## Searching crystals of three elements for a given Debye temperature

The question is which of 9 crystals of three elements has a Debye temperature of 473.1 K, within 10.0 K. To answer it, the Debye temperature is calculated with MACE-MPA-0 in MACE, one candidate after the other. The table lists the volume per atom of each candidate, taken from earlier calculations.

\begin{tabular}{lr}
\hline
candidate & volume per atom (Å³) \\
\hline
Ru3PbO8 (C2/m) & 11.9 \\
Co2Ni9Pt (P4/mmm) & 11.4 \\
NbAlMo (P3m1) & 16.3 \\
ZrPtGe2 (P4/nmm) & 17.7 \\
TaMo7N8 (P3m1) & 10.1 \\
Mg3Hg5O8 (Pm) & 15.8 \\
Mn6TeSe5 (R32) & 20.7 \\
In3BN4 (P-43m) & 12.6 \\
HfGeO4 (P-42\_1m) & 11.1 \\
\hline
\end{tabular}

Within crystals of three elements, those with a larger volume per atom have mostly shown a lower Debye temperature in earlier results, and this guides the search. We start with Ru3PbO8, which gives 425.9 K. The value falls short of the target, so the next choice is HfGeO4, whose volume per atom is smaller at 11.1 Å³. Its result is 529.7 K. A linear estimate from the last two results places the target near a volume per atom of 11.5 Å³. The closest remaining candidate is Co2Ni9Pt (11.4 Å³), which yields 468.4 K. With this result, the search has found its crystal after three runs.